### Finding the biaxial strain in the (110) plane that gives SiC (zinc blende) a chosen density

Using PBEsol in the unnamed plane-wave code, we look for the biaxial strain in the (110) plane that brings the density of SiC (zinc blende) to 3.194 g/cm³, within 0.004 g/cm³. The runs are restricted to 0, +0.5, +1 and +1.5 %. No other settings can be used.

The first run, at 0 %, gives 3.220 g/cm³.

So far the result is too high, and we know that stretching a crystal usually lowers its density. That points to +0.5 % as the next setting. It gives 3.193 g/cm³.

That is within the tolerance, and the search is complete.